Take 12 crystals of four elements. We look for an elastic constant C44 of 88.5 GPa, with a tolerance of 3.0 GPa. We calculate one crystal after another with PET-OMat-S+D3(BJ) in UPET.

Earlier calculations already give the volume per atom for each candidate. The table shows them.

```
candidate    structure  volume per atom (Å³)
CsTlICl           P4mm                45.361
ZrTiCo2Sb2       P-4m2                17.356
Ti2InNi2P          R3m                15.132
AlGa2In2P5         R3m                22.266
Zn3CdTe2Se2       P3m1                26.907
ZrHfSnS6          P3m1                21.980
Al3In3As5P        P3m1                25.047
ZrHfNi2Sn2         R3m                18.504
Al2GaSb2P         P3m1                25.826
AlGa4InN6           R3                11.938
Al2GaSb2As        P3m1                26.837
Hf2BrN2Cl          R3m                17.522
```

Here is a rule of thumb for crystals of four elements. When the volume per atom is larger, the elastic constant C44 is mostly lower. Earlier results support this, and we use it to choose. First up is Al2GaSb2P, which gives 27.4 GPa. Too low. We move to AlGa4InN6, whose volume per atom is smaller at 11.938 Å³. That gives 88.3 GPa. This meets 88.5 GPa within the tolerance. So the search has found its crystal.